**Locating a prescribed effective hole mass within crystals of space group C2**

Which of 11 crystals of space group C2 has an effective hole mass of 0.7 mₑ, within 0.1 mₑ? The effective hole mass is calculated with PBE in CP2K, one candidate at a time. All calculations start from structures relaxed earlier with PBEsol. Previous calculations provide the following minimum direct gap for the candidates.

<table>
<tr><th>candidate</th><th>minimum direct gap (eV)</th></tr>
<tr><td>Si2GeSnO8</td><td>3.5</td></tr>
<tr><td>YScTi2O7</td><td>3.9</td></tr>
<tr><td>LaLuTa2O8</td><td>4.1</td></tr>
<tr><td>ZnGa2Se2S2</td><td>1.8</td></tr>
<tr><td>Al5Ga2As7</td><td>1.5</td></tr>
<tr><td>HfCdSi2O7</td><td>3.9</td></tr>
<tr><td>Si3CO8</td><td>6.4</td></tr>
<tr><td>ZrWBi2O8</td><td>2.2</td></tr>
<tr><td>MgGa2Se2S2</td><td>2.2</td></tr>
<tr><td>Al3InCd2Se8</td><td>1.7</td></tr>
<tr><td>ScInSi2O7</td><td>3.6</td></tr>
</table>

The choice of the next candidate follows a trend from earlier results for crystals of space group C2: where the minimum direct gap is larger, the effective hole mass is mostly larger as well.

For HfCdSi2O7, the first candidate, the effective hole mass is 2.2 mₑ.

The value is too high. The candidate ZnGa2Se2S2 has a smaller minimum direct gap, 1.8 eV, and its result is 0.3 mₑ.

The value is too low. The candidate ZrWBi2O8 has a larger minimum direct gap, 2.2 eV, and its result is 0.7 mₑ.

This matches 0.7 mₑ within the tolerance. The search ends here.